This search looks for the biaxial strain in the (10-10) plane that brings the minimum direct gap of K2CaC2O6 (R-3m) to 5.08 eV. A deviation of up to 0.01 eV is accepted. All runs use r2SCAN+rVV10 in VASP 6.6.1. All calculations start from structures that PBEsol had already relaxed. The set of possible settings was limited to -3, -2, -1 and 0 %.

The first run, at 0 %, gives 5.05 eV. Since the first setting lies at one end of the range, a result that is too low leaves only one side open. The search moves to -1 %. This run gives 5.10 eV. The settings -1 % and 0 % are neighbours, and their results bracket the target of 5.08 eV. Both results miss the tolerance. The closest result, 5.10 eV, comes from -1 %. Interpolating linearly between the two gives an estimate of about -0.6 %.